# Search for the share of Ge replaced by Ga that gives TiWGe2 (Pmm2) a target lattice parameter a

Sought: the share of Ge replaced by Ga at which the lattice parameter a of TiWGe2 (Pmm2) reaches 3.110 Å, within 0.002 Å. This is answered by calculations with r2SCAN in VASP 6.6.1. Runs are restricted to the settings 0, 6.25, 12.5 and 25 %.

The first run is made at 6.25 %. Result: 3.117 Å. Too high. Since one run does not show which way to go, 25 % is tried next and gives 3.087 Å. A straight line through the last two runs reaches the target at about 10.6 %. The nearest available setting, 12.5 %, gives 3.109 Å. With this, the target of 3.110 Å is matched within the tolerance. The search ends here.

The runs are collected in the following table, in the order in which they were carried out.

```
share replaced (%)  a (Å)
6.25                3.117
25                  3.087
12.5                3.109
```